To find the biaxial strain in its plane at which SnSO4 (single layer) attains an ionisation energy of 8.774 eV, within 0.005 eV, we performed a series of HSE06@PBE calculations with GPAW. The geometries underlying these results were relaxed with PBEsol in a preceding step. Since runs are possible only at -1, -0.5, 0, +0.5 and +1 %, the answer is restricted to these values.

At 0 %, the initial run gives 8.728 eV. The result lies below the target. Because one run alone does not indicate the direction of change, we carried out a second calculation at +0.5 %, which yields 8.697 eV. As the last step went in the wrong direction, we turned to the other side and calculated at -0.5 %, which gives 8.753 eV. From a linear estimate through the previous two runs, the target should lie at about -0.87 %. The closest setting that can be used is -1 %, and it gives 8.772 eV. The result is thus within the tolerance, and the search concluded after four runs in total.

For completeness, every run discussed in this section is collected in the following table, arranged in the order in which it was carried out.

| strain (%) | ionisation energy (eV) |
|---|---|
| 0 | 8.728 |
| 0.5 | 8.697 |
| -0.5 | 8.753 |
| -1 | 8.772 |